### Strain along [1-100] under uniaxial stress as a means of setting the uniaxial stress of Zr6FeTe2 (P-62m)

Using VASP 6.6.1 at the PBEsol level, we search for the strain along [1-100] under uniaxial stress at which the uniaxial stress of Zr6FeTe2 (P-62m) equals -2.226 GPa within 0.500 GPa. Calculations could be carried out only at -3, -1.5, +1.5 and +3 %.

At -3 %, the first result is -4.911 GPa. The current value is too low. As more stretching needs more tensile stress, the appropriate next setting is +1.5 %, for which the calculation returned 2.277 GPa. A straight line through the last two runs reaches the target at approximately -1.3 %. The nearest available setting, -1.5 %, gives -2.417 GPa. The result agrees with the target of -2.226 GPa within the tolerance, which concludes the search.